A band gap of 1.462 eV, within 0.060 eV, is the target for a search among 10 crystals of space group P3m1. Each candidate is calculated in turn with PBEsol in VASP 6.6.1. All structures had previously been relaxed using PBE.

Known values of mean atomic mass for all candidates are given in the following table.

```
candidate	mean atomic mass (u)
BeCdTeSe	82.00
Mg2Zn4Se5S	61.42
HfSi5C6	32.58
MgSiN2	20.10
Al2InN3	35.13
Si3Ge2Sn	58.04
MgZn2S3	41.87
W3Mo5N8	71.46
MnNiPI	67.88
TiTaNbC3	59.63
```

A trend is known from earlier results for crystals of space group P3m1: a higher mean atomic mass mostly goes with a smaller band gap. It is applied here to guide the choice.

1. The search starts with TiTaNbC3, which gives 0.000 eV.
2. A lower mean atomic mass is sought because the last value is too low. The candidate MgSiN2 (20.10 u) is taken and gives 1.429 eV.

This crystal is therefore the one sought, and the search ends after two runs.